Using PBE in Quantum ESPRESSO 7.5, we went through 12 crystals that contain niobium one candidate at a time, looking for one with a maximum zone-centre phonon frequency without LO shift of 572.8 cm⁻¹, within 20.0 cm⁻¹.

Each candidate's volume per atom is already available from earlier calculations, and we list these values here.

| candidate | structure | volume per atom (Å³) |
|---|---|---|
| NaLiNb2Se6 | R3 | 24.0 |
| HfNbC2 | P4/mmm | 11.9 |
| Nb2AsP3 | Cm | 16.7 |
| NbMo2 | Fmmm | 16.4 |
| Li2TaNbO6 | Amm2 | 14.3 |
| NbCoSb | half-Heusler | 17.8 |
| NbTl3Se4 | I-43m | 32.5 |
| NbWMo2 | Heusler | 16.3 |
| LiNbO3 | R3m | 12.7 |
| NbAs | I4_1md | 17.8 |
| NbC | zinc blende | 14.1 |
| Ti3NbN4 | P4/mmm | 9.9 |

Earlier work on crystals that contain niobium shows that their volume per atom and maximum zone-centre phonon frequency without LO shift mostly move in opposite directions: a larger volume per atom tends to mean a lower maximum zone-centre phonon frequency without LO shift. This informs our choice.

1. The first candidate is NbAs, with a maximum zone-centre phonon frequency without LO shift of 256.8 cm⁻¹.
2. This is too low, so we turn to a crystal with a smaller volume per atom: Ti3NbN4, whose volume per atom is 9.9 Å³. It gives 577.7 cm⁻¹.

This meets the target of 572.8 cm⁻¹ within the tolerance, so the search ends with this crystal.